## Finding the biaxial strain in the (110) plane at which Na2Se (antifluorite) reaches a target volume per atom

The volume per atom of Na2Se (antifluorite) should come to 27.20 Å³, within 0.05 Å³. Calculations in UPET with PET-OMat-S show at which biaxial strain in the (110) plane this happens. Runs are possible only at -1, 0, +1 and +2 %.

A run at 0 % opens the search with 26.84 Å³. With the value too low, the search turns to +2 %, because stretching a crystal usually gives it more volume. The run gives 27.52 Å³. The last two runs, joined by a straight line, point to about +1.1 %. The next run, at +1 %, the nearest available setting, gives 27.17 Å³. That is within the tolerance. The search ends after three runs.